The task is to find, among 10 crystals of four elements, a crystal whose transverse speed of sound is 1.9 km/s, to within 0.1 km/s. Each candidate is calculated in turn with PET-MAD-S 1.6 in UPET.

For each candidate we already know the mean atomic mass, as the following table shows.

```
candidate,mean atomic mass (u)
GaIn3Sb2As2 (Pmm2),100.94
GaIn4BN6 (Cm),51.99
Hf3Mo3CN5 (P2/m),75.45
GaIn6Sb2As5 (R3m),98.34
WMoSiN (Pmm2),80.47
TaNbWC3 (I4mm),82.29
Mg3Hg3Te4Se2 (P3m1),111.92
Zn2Ga3InTe8 (C2),105.40
GaInTeS2 (Imm2),75.25
La2TaNbS8 (C2),67.35
```

Earlier results for crystals of four elements show that those with a higher mean atomic mass mostly have a lower transverse speed of sound, and this guides the choice of candidates. For the first candidate, GaIn4BN6, the transverse speed of sound is 3.5 km/s. This is too high, so a crystal with a higher mean atomic mass comes next: GaIn6Sb2As5, with 98.34 u. It gives 2.1 km/s. A straight line through the last two results puts the target at a mean atomic mass of about 104.96 u. Of the remaining candidates, Zn2Ga3InTe8 comes nearest, with 105.40 u, and gives 1.9 km/s. That is close enough to 1.9 km/s, and the search ends with this crystal.